We have 13 crystals that contain tin and want one whose mean nearest-neighbour distance is 2.650 Å, give or take 0.020 Å. The mean nearest-neighbour distance is calculated with VASP at the PBE+D3(BJ) level, one crystal at a time.

The table below lists the mean atomic mass of each candidate, which is already known.

```
candidate          mean atomic mass (u)
WMoSn2S8 (Pmm2)                    64.5
HfSn3Se8 (P2/m)                    97.2
V2Sn3Se2S8 (P3m1)                  58.2
SnSO (P-4m2)                       55.6
CdSn3O4 (Amm2)                     66.6
Sn3Se4S2 (C2/m)                    81.8
HfSnSe3S (P3m1)                    94.4
NbSn3S8 (P-6m2)                    58.8
SnS2 (Fd-3m)                       60.9
SnAs2P2I2 (R3m)                    83.5
SnTeSe (C2/m)                     108.4
Nb2PtSn2S10 (Cm)                   62.6
HfSnCl8 (P2)                       58.1
```

In earlier results for crystals that contain tin, the mean atomic mass and the mean nearest-neighbour distance mostly rise together, with a higher mean atomic mass going with a larger mean nearest-neighbour distance. This tells us which candidate to pick.

First, SnSO: the calculation gives 2.207 Å.

That is too low, so we pick a crystal with a higher mean atomic mass: HfSn3Se8, whose mean atomic mass is 97.2 u. It gives 2.705 Å.

A straight line through the last two results puts the target at a mean atomic mass of about 92.6 u. Of the crystals left, HfSnSe3S comes nearest, with 94.4 u, and it gives 2.653 Å.

That falls within the tolerance, so the search among the crystals is complete.